Task: find which of 10 crystals that contain zinc has a band gap of 1.5 eV, within 0.1 eV. The band gap is calculated for one candidate at a time with r2SCAN+D4 in the unnamed plane-wave code.

The mean atomic mass is already known for all candidates and is listed as follows.

```
candidate,mean atomic mass (u)
Zn5CdSe6 (P3m1),76.09
MgZnO2 (P4/mmm),30.42
MgZnO2 (P-3m1),30.42
Zn2AlAgS2O2 (Fmm2),45.22
ZnCd3O4 (C2/m),58.33
Ca2ZnO3 (P-3m1),32.26
ZnS (wurtzite),48.72
CdZnS2 (P-4m2),60.48
Zn2GaAgS4 (I-42m),54.57
ZnCd5Te4Se2 (P3m1),107.98
```

Earlier results for crystals that contain zinc show that those with a higher mean atomic mass mostly have a smaller band gap. This guides the choice of candidates. First candidate: Ca2ZnO3. Calculated band gap: 3.8 eV. This is too high, so a crystal with a higher mean atomic mass is next: Zn5CdSe6, with 76.09 u. It gives 1.5 eV. The value agrees with 1.5 eV within tolerance, which identifies this crystal as the one being searched for.